### Finding the thickness of a film with (110) faces at which HgZnTe2 (I-42d) reaches a chosen minimum direct gap

Our question concerns HgZnTe2 (I-42d): what thickness of a film with (110) faces brings its minimum direct gap to 0.866 eV, give or take 0.020 eV? To find out, we run PBEsol calculations in the unnamed code. Only 6.7, 8.9, 11.1 and 13.4 Å are available as settings for the runs, and any answer must be chosen from among them.

We begin with a run at 11.1 Å, which gives 0.972 eV. Because the result is too high and a single run says nothing about the direction, we add a run at 8.9 Å. The result is 1.141 eV. Since the last step made things worse, we turn around and go to 13.4 Å, obtaining 0.872 eV. Since the value now falls within the tolerance, no further runs are needed, and the search finishes after three runs.